## Finding the biaxial strain in the (010) plane at which VMnCuO4 (Cmcm) reaches a target volume per atom

The volume per atom of VMnCuO4 (Cmcm) is to be brought to 11.226 Å³, within 0.020 Å³. The required biaxial strain in the (010) plane is found by runs with PBEsol, done in Quantum ESPRESSO. Calculations can be carried out at 0, +1.5, +3 and +4.5 %, and at no other settings.

A first run at 0 % gives 11.063 Å³. The present value is too low. The side to search is set by a known relation: stretching a crystal usually gives it more volume. Accordingly +3 % is used. It yields 11.392 Å³. A straight line through the last two results points to about +1.5 %. The closest available setting, +1.5 %, gives 11.222 Å³. The result is close enough to 11.226 Å³, and the search is complete.

A summary of every run is given in the following table, in the order of calculation.

```
strain (%)  volume per atom (Å³)
0                         11.063
3                         11.392
1.5                       11.222
```